# A target mean nearest-neighbour distance among crystals of space group P4/mmm

Which of 11 crystals of space group P4/mmm has a mean nearest-neighbour distance of 2.79 Å, within 0.03 Å? To find out, we calculate the mean nearest-neighbour distance with optB88-vdW in CP2K 2026.2, one candidate at a time.

We do not need to calculate the mean atomic mass, because it is already known for all candidates, and the table lists it.

| candidate | mean atomic mass (u) |
|---|---|
| ZnPbTeS | 108 |
| NbRh | 98 |
| Zn2Ru4GeSn | 91 |
| KLaTi2O6 | 37 |
| HfSn3O6 | 63 |
| ZnNi | 62 |
| NaNb4O5F | 45 |
| LiCuCl2 | 35 |
| NbMo3 | 95 |
| NaCuF2 | 31 |
| ZnRu2Sn | 97 |

For crystals of space group P4/mmm, earlier results show that the mean atomic mass and the mean nearest-neighbour distance mostly rise together, so that a higher mean atomic mass goes with a larger mean nearest-neighbour distance. We used this trend to pick the next candidate. We start with KLaTi2O6. Its mean nearest-neighbour distance is 2.12 Å. This is too low, so we next take a crystal with a higher mean atomic mass: ZnPbTeS, whose mean atomic mass is 108 u. It gives 2.92 Å. This is too high, so we next take a crystal with a lower mean atomic mass: NbMo3, whose mean atomic mass is 95 u. It gives 2.77 Å. This crystal is therefore the one we set out to find, with 2.79 Å as the target, and no further candidates needed checking.